**Searching crystals of space group P3m1 for a target maximum zone-centre phonon frequency without LO shift**

Among 13 crystals of space group P3m1, one with a maximum zone-centre phonon frequency without LO shift of 358.56 cm⁻¹ (tolerance 20.00 cm⁻¹) is sought. Each candidate is calculated in turn with PBEsol in the unnamed code. Bulk modulus for each candidate, from earlier calculations:

```
candidate   bulk modulus (GPa)
SiGe11                   69.38
Ti3Al2RuN2              163.24
AlWN2                   253.22
MgZn5Se2S4               69.35
Zn2TeSe                  55.90
Zn5CdSe2S4               69.88
GaIn2P3                  70.88
In2SbAs                  47.92
InAuPd2Sn               127.78
ZrAl2W3C2               198.42
Zn5HgSe2S4               69.59
ZrNb2WN4                328.12
Ti2NbCN2                300.05
```

Earlier results for crystals of space group P3m1 show that those with a higher bulk modulus mostly have a higher maximum zone-centre phonon frequency without LO shift. This guides the choice.

The first candidate is ZrNb2WN4, with a maximum zone-centre phonon frequency without LO shift of 650.76 cm⁻¹. Too high, hence ZrAl2W3C2, with bulk modulus 198.42 GPa, which is lower. It gives 678.54 cm⁻¹. ZrAl2W3C2 contradicts the rule of thumb, moving away from the target. The bulk modulus is not all that counts, and the search goes on. To come down, the search turns to a lower bulk modulus: In2SbAs (bulk modulus 47.92 GPa) yields 202.52 cm⁻¹. Linear estimate from the last two results: bulk modulus about 97.25 GPa. Closest remaining: GaIn2P3 at 70.88 GPa, result 356.89 cm⁻¹. The result meets 358.56 cm⁻¹ within the tolerance, and this crystal is the one looked for.